# Minimum direct gap among crystals that contain germanium

The task is to find, among 11 crystals that contain germanium, one with a minimum direct gap of 2.677 eV, within 0.090 eV. Candidates are calculated one by one with PBEsol in Quantum ESPRESSO. A relaxation with PBE preceded these calculations.

The mean atomic mass of each candidate is already known:

```
candidate    structure  mean atomic mass (u)
GeSn3O8            R-3                 46.40
SiGe                Pm                 50.36
SiGe               R3m                 50.36
TiSi2GeN4O2         P1                 26.47
MgGe2PbN4           Cm                 54.10
ZrGeO4           P-4m2                 37.98
MgGeSn2O6           R3                 43.03
CsGeI2Cl          Pmmm                 98.96
ZrSi2GeO8           Pm                 29.00
GeSiC2           I-42d                 31.18
Si2GeC3           P3m1                 27.47
```

Earlier data on crystals that contain germanium help here. Those with a higher mean atomic mass tend to have a smaller minimum direct gap. So the mean atomic mass points to the next candidate.

The search begins with ZrSi2GeO8, whose minimum direct gap is 1.490 eV.

Since the result is too low, the next candidate has a lower mean atomic mass. This is TiSi2GeN4O2, with 26.47 u. Its result: 2.626 eV.

The result is within the tolerance. The search ends with this crystal.